We determine the share of Nb replaced by V at which Nb6CoRh (Pm-3) attains a mean nearest-neighbour distance of 2.5479 Å to within 0.0100 Å, using PBEsol in the unnamed plane-wave code. The accessible settings are restricted to 0, 16.7, 50, 83.3 and 100 %.

The search begins at 83.3 %, with a result of 2.4021 Å. With the result below the target and only one point available, a run at 50 % tests the direction. It returns 2.4771 Å. Linear estimation from the two latest runs gives about 19 %. The nearest available setting is 16.7 %, which returns 2.5498 Å. The run at 16.7 % gives 2.5498 Å, which meets the target of 2.5479 Å after three runs.

The complete sequence of runs is given in the table below.

| share replaced (%) | mean nearest-neighbour distance (Å) |
|---|---|
| 83.3 | 2.4021 |
| 50 | 2.4771 |
| 16.7 | 2.5498 |